### Searching crystals of space group P-3m1 for a target density

Here there are 10 crystals of space group P-3m1, and the goal is the one whose density comes to 4.354 g/cm³, within 0.300 g/cm³. Each candidate is calculated separately with PBE+D3(BJ), using the unnamed code.

To guide the choice, this is the mean atomic mass of every candidate, already known:

```
candidate,mean atomic mass (u)
HfHS2,61
PtTe2,150
SrCdCl4,57
YPt2S4,87
Ca2PtS2,68
N,14
Re2P3,93
Ge2Sb2Te5,114
Mg3Sb2,63
La2O3,65
```

Among earlier results for crystals of space group P-3m1, those with a higher mean atomic mass mostly have a higher density, so that is what guides the choice here.

1. The first calculation is for Ca2PtS2, and the result is 5.218 g/cm³.
2. The value lies above the target. A crystal with a lower mean atomic mass should help, so SrCdCl4 (57 u) is next, giving 3.387 g/cm³.
3. Drawing a straight line through the last two points, the target should sit near a mean atomic mass of 63 u. The closest remaining candidate is Mg3Sb2, at 63 u, which gives 4.155 g/cm³.

This is the one we wanted, and the search ends after three runs.